This memo tracks a search through 11 crystals that contain zirconium for a transverse speed of sound of 2.435 km/s, within 0.050 km/s. Each candidate is run separately with MACE-MPA-0 in MACE.

From earlier calculations, the candidates have the following values of volume per atom:

| candidate | structure | volume per atom (Å³) |
|---|---|---|
| Ba2Sc4ZrNbO12 | Pm | 12.98 |
| Y2ZrO5 | Cmcm | 16.11 |
| Zr2NbSiC4 | P3m1 | 14.55 |
| ZrNi2PtSi4 | Pm | 14.74 |
| CaZrSb2 | R-3m | 28.27 |
| Li4ZrPbO6 | C2 | 10.90 |
| Zr2V3Mn | R-3m | 16.01 |
| ZrMo2 | cubic Laves | 18.33 |
| Zr2VCN2 | Imm2 | 11.43 |
| ZrFe6Si3Ge3 | P3m1 | 13.05 |
| Li2ZrNiO4 | C2/m | 10.29 |

Within crystals that contain zirconium, the transverse speed of sound is mostly lower when the volume per atom is larger, based on earlier results. We lean on that here.

The first candidate is Li2ZrNiO4, and its transverse speed of sound comes out at 3.338 km/s.

Since the value is too high, we try ZrMo2, which has a larger volume per atom of 18.33 Å³. Result: 2.694 km/s.

The result is above target, so a larger volume per atom is called for. CaZrSb2 has 28.27 Å³ and comes out at 2.395 km/s.

That matches the target of 2.435 km/s, and the search ends with this crystal.